**Search for a specified band gap in crystals that contain magnesium**

Using r2SCAN+rVV10 in VASP, we calculate the band gap of 9 crystals that contain magnesium one by one until a value of 4.03 eV, within 0.20 eV, is found. The geometries entering these calculations had been relaxed with PBE+D3(BJ).

The mean atomic mass, known beforehand for all candidates, is given in the table below.

\begin{tabular}{lr}
\hline
candidate & mean atomic mass (u) \\
\hline
Mg2ZnCl6 (C2/m) & 36.30 \\
MgSnO2 (P2\_1/m) & 43.75 \\
MgBr2 (R-3m) & 61.37 \\
MgGeI2O2 (Pmm2) & 63.79 \\
MgSn2O3 (C2/m) & 51.62 \\
MgSn2O3 (P2\_1/m) & 51.62 \\
MgSn5O6 (Cm) & 59.49 \\
MgCl2 (R-3m) & 31.74 \\
MgF2 (R-3m) & 20.77 \\
\hline
\end{tabular}

Earlier results for crystals that contain magnesium show that those with a higher mean atomic mass mostly have a smaller band gap. This guides the choice of candidates.

For MgSn2O3 (C2/m), the first candidate, the band gap comes out as 0.78 eV. The value is too low. We therefore turn to MgCl2, whose mean atomic mass is lower at 31.74 u, and obtain 6.36 eV. A straight line through the last two results puts the target at a mean atomic mass of about 40.04 u. Of the remaining candidates, MgSnO2 comes nearest (43.75 u), and it gives 1.94 eV. From the last two results, a linear estimate suggests a mean atomic mass of about 38.07 u. Among the remaining crystals, Mg2ZnCl6 (36.30 u) is closest, and its value is 5.32 eV. No untried candidate has a mean atomic mass in the interval from 36.30 u to 43.75 u, which is where the results and the search rule locate the wanted crystal. The search therefore stops here. The nearest result was that of Mg2ZnCl6, 5.32 eV.